**Search among crystals that contain cadmium for a target bulk modulus**

To find which of 13 crystals that contain cadmium reaches a bulk modulus of 57.8 GPa within 2.0 GPa, we ran r2SCAN calculations in the unnamed code, one candidate at a time.

Each candidate's volume per atom had been calculated earlier. These values are given below.

| candidate | structure | volume per atom (Å³) |
|---|---|---|
| YCd4AsO4 | P4/mmm | 16.840 |
| ZnCd3Te2SeS | Cm | 29.292 |
| BaCd2P2 | P-3m1 | 25.748 |
| CdHg4S5 | I-4m2 | 25.908 |
| Zn2Cd3Hg3Se8 | Cmm2 | 27.425 |
| SrCd | CsCl type | 32.970 |
| BaNa4SrCd2Sb4 | Pm | 30.513 |
| MgCdSeS | Pmm2 | 25.694 |
| MgCdTe2 | P-3m1 | 27.448 |
| K2ZnCdSb2 | P-6m2 | 33.132 |
| CdS | rock salt | 20.273 |
| K2ZnCdBi2 | P-6m2 | 35.639 |
| MgCdS2 | P-3m1 | 19.164 |

Earlier results had shown that, for crystals that contain cadmium, the volume per atom and bulk modulus mostly move in opposite directions, a larger volume per atom going with a lower bulk modulus. This informed the choice.

The first candidate was CdS, and its bulk modulus came out as 82.5 GPa. This was too high, so a crystal with a larger volume per atom came next: CdHg4S5, whose volume per atom is 25.908 Å³. It gave 58.9 GPa. So this was the crystal in question, found after two runs.